### The longitudinal speed of sound we want: a search through crystals of space group I-4m2 that contain carbon

The question is which of 11 crystals of space group I-4m2 that contain carbon has a longitudinal speed of sound of 9.039 km/s, within 0.200 km/s. I calculate the longitudinal speed of sound with PET-OMat-S in UPET 0.3.1, one candidate at a time. Each candidate's mean atomic mass, already known beforehand, is in the table below.

| candidate | mean atomic mass (u) |
|---|---|
| ZrSi2C3 | 30.6 |
| Si6GeC7 | 23.2 |
| Si4Ge2SnC3 | 41.2 |
| Si6SnC7 | 26.5 |
| Si6PbC7 | 32.8 |
| Ti2Mo2CN | 52.3 |
| TaSi2C3 | 45.5 |
| Ge4C | 60.5 |
| Ge2SnPb2C | 115.1 |
| NbSi2C3 | 30.9 |
| Hf4CN2 | 107.7 |

Among crystals of space group I-4m2 that contain carbon, a higher mean atomic mass mostly goes with a lower longitudinal speed of sound, according to earlier results. That guides which candidate I try.

For Ge4C, the first candidate, the longitudinal speed of sound comes out at 5.369 km/s. The value is too low. Next is Si6GeC7, with a lower mean atomic mass of 23.2 u, and it gives 11.002 km/s. A linear estimate places the target at a mean atomic mass near 36.2 u. Among the remaining crystals, Si6PbC7 with 32.8 u is closest. It gives 8.994 km/s. This meets the target 9.039 km/s within the tolerance, and the search ends with this crystal.